The aim is to establish, by PET-OMAD-S calculations in UPET, the biaxial strain in the (010) plane at which the density of Ni3Sn4 (C2/m) equals 8.78 g/cm³ to within 0.01 g/cm³. The settings that can be calculated are -0.8, 0, +0.8 and +1.6 %. Values in between cannot be run.

A first calculation at +1.6 % yields 8.72 g/cm³.

The value so far is too low. Since stretching a crystal usually lowers its density, the next setting is +0.8 %, on the side this indicates. It gives 8.78 g/cm³.

The target is met at +0.8 %, with 8.78 g/cm³. The search took two runs.